# Matching a chosen Debye temperature among crystals that contain aluminium: a worked exercise

There are 12 candidates, all of them crystals that contain aluminium. We want one with a Debye temperature of 384 K, accurate to 10 K. The calculations use PET-OMat-S, run in UPET. Each candidate's mean atomic mass is given below. These values are known before the search begins.

```
candidate	structure	mean atomic mass (u)
Nb6AlIn	Pm-3	87.40
AlIn5SbAs4P	Pm	87.79
TiAl6Mo	C2/m	38.21
Al6Sb3As2P	Pm	59.00
Sc3AlN4	Pmmm	27.23
Al2Cu5Rh	R-3m	59.33
Al2CoIr	Heusler	76.28
Al6Ni2Ru	P-3m1	42.26
AlIn3SbN3	Pm	66.90
AlCoNi	P3m1	48.20
Al3Rh	Cu3Au type	45.96
AlIn2P2N	P3m1	55.43
```

For crystals that contain aluminium, earlier results link the mean atomic mass to the Debye temperature. A higher mean atomic mass mostly comes with a lower Debye temperature. The search follows this trend.

The first candidate is AlIn3SbN3. Its Debye temperature comes out as 303 K. Too low. Next comes Al6Sb3As2P, with a lower mean atomic mass of 59.00 u. It yields 331 K. We draw a straight line through the last two results. It reaches the target near a mean atomic mass of 44.05 u. The closest candidate left is Al6Ni2Ru (42.26 u), which gives 379 K. That is close enough to 384 K. This crystal is our answer.